The search asks which of 10 crystals of four elements has a formation energy of -0.46 eV/atom, within 0.06 eV/atom. The formation energy is calculated with PBE in VASP, one candidate at a time.

The table below shows the mean nearest-neighbour distance of every candidate, as known from earlier calculations.

| candidate | mean nearest-neighbour distance (Å) |
|---|---|
| NbWCN (R3m) | 2.159 |
| Sc2AlGaN4 (P-1) | 2.122 |
| LiYTeO (P3m1) | 2.187 |
| MgZnGe2O6 (C2/c) | 1.819 |
| Hf4SN4O (Cm) | 2.049 |
| KAg2AuO2 (Imm2) | 2.214 |
| Sn6Te3Se2S (C2) | 2.914 |
| Ta2NbVC4 (P4/mmm) | 2.210 |
| VCu3Se2S2 (Cmm2) | 2.284 |
| Sc4Al2GaN7 (R3m) | 2.164 |

Earlier results for crystals of four elements show that those with a larger mean nearest-neighbour distance mostly have a higher formation energy, and this guided the choice of candidates.

1. The search begins with Sc2AlGaN4, and the calculation gives -1.17 eV/atom.
2. Being below the target, this calls for a larger mean nearest-neighbour distance. The next candidate is therefore VCu3Se2S2, whose mean nearest-neighbour distance of 2.284 Å leads to -0.56 eV/atom.
3. Since the value lies below the target, the search moves to a larger mean nearest-neighbour distance and takes Sn6Te3Se2S (2.914 Å), which yields -0.34 eV/atom.

The search ended after three runs without a match. Taken together, the results so far and the rule that guided the search point to a crystal with a mean nearest-neighbour distance between 2.284 Å and 2.914 Å, but none of the untried candidates falls in that range. The closest result was that of VCu3Se2S2, at -0.56 eV/atom.